For ZrNiSn (half-Heusler), we vary the share of Ni replaced by Pd and calculate the density with PBE in the unnamed code until it meets 7.75 g/cm³, within 0.02 g/cm³. For this question, the workflow performs runs at 0, 25, 50, 75 and 100 % and at no intermediate setting.

At 0 %, the first calculation yields 7.67 g/cm³. The first run uses a setting at the end of the available range and gives a value that is too low. Only settings on one side remain, so the next run uses 25 %, which gives 7.76 g/cm³. The result matches the target of 7.75 g/cm³ within the tolerance, and the search stops after two runs.